Identifying a crystal with a prescribed density of states near the Fermi level among films that contain cobalt

To find a crystal among 12 films that contain cobalt whose density of states near the Fermi level equals 1.185 states/eV per atom within 0.030 states/eV per atom, we calculated the density of states near the Fermi level candidate by candidate using PBE in VASP 6.6.1. For each candidate, the mean nearest-neighbour distance obtained in earlier calculations is given in the table below.

| candidate | crystal structure | film | mean nearest-neighbour distance (Å) |
|---|---|---|---|
| YCo2B2(101) | I4/mmm | 13.3 Å | 2.14 |
| CoSi2(110) | fluorite | 5.7 Å | 2.30 |
| CoAg(10-10) | R-3m | 3.9 Å | 2.50 |
| HfGa2Co3(110) | – | 12 Å, Hf at the surface | 2.48 |
| CoPt(101) | P4/mmm | 10.9 Å | 2.60 |
| Fe2CoNi(110) | P4/mmm | 3.6 Å | 2.43 |
| CoNi3B2(110) | Fmm2 | 7.3 Å | 2.03 |
| CoNiAs2(11-20) | – | 7 Å, Co at the surface | 2.32 |
| Co2Si(010) | Pnma | 5.6 Å | 2.31 |
| Al2CoNi(100) | I4/mmm | 4.1 Å | 2.47 |
| CoIrSi4(101) | P4/mmm | 9.6 Å | 2.33 |
| VCoSi(100) | Pnma | 8.9 Å | 2.33 |

Earlier results for films that contain cobalt show that those with a larger mean nearest-neighbour distance mostly also have a higher density of states near the Fermi level, and this trend guided the choice among the candidates. We began with CoNiAs2(11-20), for which the calculation yields 0.609 states/eV per atom. As the value lies below the target, the search continued with CoPt(101), which has a larger mean nearest-neighbour distance of 2.60 Å and gives 1.191 states/eV per atom. Its value matches the target of 1.185 states/eV per atom within the tolerance, so this is the crystal that was sought.